The question addressed here is which share of Al replaced by Ga gives Al3InO6 (R3) an elastic constant C44 of 68.5 GPa, with a tolerance of 2.0 GPa. The answer is obtained from SevenNet-l3i5 calculations in SevenNet. Runs can be carried out at 0, 33.3, 66.7 and 100 % only.

Starting at 33.3 %, the value obtained is 87.3 GPa. The value exceeds the target, but one run alone does not indicate the direction of change. A second calculation at 0 % gives 94.5 GPa. The last step went in the wrong direction, so the next run is made on the other side, at 66.7 %. It gives 69.7 GPa. This is sufficiently close to 68.5 GPa, and the search concludes at this point.

For reference, all runs described above are summarised below in chronological order.

```
share replaced (%),C44 (GPa)
33.3,87.3
0,94.5
66.7,69.7
```